The question is at which thickness of a film with (11-20) faces the work function of TaNbCN (P3m1) reaches 3.97 eV, within 0.01 eV. Calculations with LDA in SIESTA answer it. The crystal structures had been relaxed with r2SCAN before these calculations. Only the settings 4.5, 6, 7.5 and 9 Å are available for runs.

The first setting is 7.5 Å. It yields 3.94 eV.

This value is too low. One run does not show which way to go. A second run is therefore made at 9 Å. It gives 3.97 eV. The condition is fulfilled. No further runs are needed.